Finding the strain along [0001] under uniaxial stress that gives YScAl2In2N6 (P3m1) a chosen minimum direct gap

Goal: a minimum direct gap of 1.792 eV for YScAl2In2N6 (P3m1), within 0.007 eV, by choosing the strain along [0001] under uniaxial stress. Method: PBEsol, run in VASP 6.6.1. Only the settings -0.5, 0, +0.5 and +1 % are open to us.

First run: at 0 %, the result is 1.883 eV. Too high so far. We cannot yet tell which way to move. The second run, at +0.5 %, yields 1.836 eV. Fitting a straight line to the last two runs gives about +0.97 %. So the next run is at +1 %. It gives 1.789 eV. The result is close enough to 1.792 eV. The search is complete after three runs.